The question here is which of 9 crystals of space group I4/m has a mean nearest-neighbour distance of 2.16 Å, within 0.03 Å. The mean nearest-neighbour distance is calculated with r2SCAN+SOC in the unnamed plane-wave code, one candidate at a time. The table below gives the known mean atomic mass of each candidate.

\begin{tabular}{lr}
\hline
candidate & mean atomic mass (u) \\
\hline
TaPt4 & 192 \\
Ta4NbC4 & 96 \\
Zr5Se4 & 86 \\
Ta4W & 182 \\
TaAg4 & 122 \\
HfTi4N4 & 47 \\
HfO2 & 70 \\
ZrO2 & 41 \\
Hf5Se4 & 134 \\
\hline
\end{tabular}

Among crystals of space group I4/m, a higher mean atomic mass has mostly gone with a larger mean nearest-neighbour distance in earlier results. That helped decide which candidate to try. First came HfTi4N4. Its mean nearest-neighbour distance came out at 2.07 Å. That is too low, so the next candidate has a higher mean atomic mass: HfO2, with 70 u. It gave 1.98 Å. With HfO2, the result went the wrong way, which shows that the mean atomic mass doesn't decide everything. I continued the search. Since the result is below the target, I moved to a higher mean atomic mass and took Ta4NbC4 (96 u), which gave 2.14 Å. That matches the target of 2.16 Å within the tolerance, so this is the crystal I was looking for. It took three runs to find it.